Identifying a crystal with a set elastic constant C44 among crystals with the cubic perovskite structure

One at a time, 12 crystals with the cubic perovskite structure are calculated with MACE-MPA-0 in MACE 0.3.16 until one gives an elastic constant C44 of 120.54 GPa within 6.00 GPa. From earlier calculations, the formation energy of every candidate is already known and is given in the following table.

| candidate | formation energy (eV/atom) |
|---|---|
| LaAlO3 | −3.4590 |
| KPbCl3 | −1.5371 |
| KPbBr3 | −1.3497 |
| TaPbO3 | −2.2086 |
| SrHfSe3 | −1.4509 |
| SrPbO3 | −1.7689 |
| SrNbO3 | −2.9142 |
| LiNbO3 | −2.4642 |
| AlBiO3 | −2.1570 |
| SiPbO3 | −1.8772 |
| BaNbO3 | −2.9136 |
| BaSiO3 | −2.5807 |

Earlier results for crystals with the cubic perovskite structure indicate that those with a higher formation energy mostly have a lower elastic constant C44, which is used to guide the search.

1. For KPbCl3, the first candidate, the calculated elastic constant C44 is 4.61 GPa.
2. A lower formation energy is needed, and BaSiO3 (−2.5807 eV/atom) is calculated next, returning 199.13 GPa.
3. From a straight line through the two latest points, the target lies near a formation energy of −2.1591 eV/atom. We calculate AlBiO3, at −2.1570 eV/atom, and obtain 124.71 GPa.

The result matches the target of 120.54 GPa, so this crystal is the one sought.